Our aim is a density of 6.46 g/cm³ for Ba2TiSnO6 (P4/mmm), within 0.01 g/cm³, by choosing the biaxial strain in the (110) plane. We find the right setting through PET-OMat-S calculations done with UPET 0.3.1. For this question, results are available only for -1, -0.5, 0, +0.5 and +1 %.

At 0 %, the first calculation yields 6.41 g/cm³. We know that stretching a crystal usually lowers its density. With the current value too low, this points to −1 % as the next setting, and the run there gives 6.50 g/cm³. By a linear estimate through the last two runs, the target lies near −0.56 %. The run at −0.5 %, the nearest available setting, gives 6.46 g/cm³. This is within the tolerance, so the search ends here.